We want to know the biaxial strain in the (0001) plane at which PtSe2 (CdI2 type) has a mean nearest-neighbour distance of 2.496 Å, to within 0.001 Å. The runs below were done with PBE+D3(BJ) in VASP. Results can be looked up for the settings -4.5, -3, -1.5 and 0 %, but not for any intermediate setting.

We start at 0 %, which gives 2.526 Å. The value so far is too high. Since stretching a crystal usually moves its atoms apart, the next run moves to −3 %, which gives 2.504 Å.

Drawing a straight line through the last two results, we expect the target at about −4.1 %. The run at −4.5 %, the nearest setting we can use, gives 2.496 Å. That is close enough to the target of 2.496 Å, and the search ends after three runs.

For reference, all of these runs are collected in the following table, in the order they were carried out.

```
strain (%),mean nearest-neighbour distance (Å)
0,2.526
-3,2.504
-4.5,2.496
```